Here we go through 10 crystals that contain calcium, calculating the band gap of one at a time with TM in VASP 6.6.1, until one reaches 3.9 eV within 0.2 eV. For guidance, the table below gives the known mean atomic mass of each candidate.

```
candidate,mean atomic mass (u)
CaGeO3 (R-3),32
CaH2 (fluorite),14
Ca2ZrTiO6 (P4/mmm),32
CaPbO3 (R-3),59
CaZn5Te6 (P-31m),94
CaSiAs2 (I-42d),55
CaAg2Ge2 (I4/mmm),80
CaF2 (fluorite),26
CaSnO3 (R-3),41
Ca4H3F5 (P-43m),22
```

For crystals that contain calcium, earlier results suggest that as the mean atomic mass rises, the band gap tends to fall. That helps in choosing which candidate to try.

We start with CaPbO3, which gives 1.5 eV. This is too low, so we go to a crystal with a lower mean atomic mass: CaGeO3, whose mean atomic mass is 32 u. It gives 3.9 eV. So this is the crystal that matches the target of 3.9 eV, and the search ends.